Target: a formation energy of -0.421 eV/atom, within 0.100 eV/atom. Candidates: 14 crystals that contain calcium. Method: PBEsol in Quantum ESPRESSO 7.5, one crystal per run.

Previous calculations provide the volume per atom for every candidate:

```
candidate,volume per atom (Å³)
SrCaZrTiO6 (Pmm2),13.1
CaMgSiCO6 (R3),11.5
Ca2AuAs (Heusler),22.8
Ca2LaGeP (P4mm),31.6
Ba2CaTi3O9 (Cmm2),12.4
Ca4As2O (I4/mmm),22.1
CaSi2 (CdI2 type),20.8
SrCaRuO4 (I4mm),12.8
CaSn2Sb2 (P-3m1),30.8
Ca6Ti2CoNiO12 (R32),11.6
Ca2TiMnO6 (Fm-3m),10.7
Sr6Ca5La3 (Pm),43.5
CaZn2CdO4 (Amm2),14.7
SrCaTiRuO6 (Pmmm),11.6
```

Among crystals that contain calcium, a larger volume per atom has mostly gone with a higher formation energy in earlier results, and this guides which candidate to try next.

First up is Sr6Ca5La3, with a calculated formation energy of 0.115 eV/atom. To bring the value down toward the target, we try a smaller volume per atom. Ca2LaGeP, at 31.6 Å³, gives -0.453 eV/atom. This crystal falls within the tolerance of the target, so the search ends with it.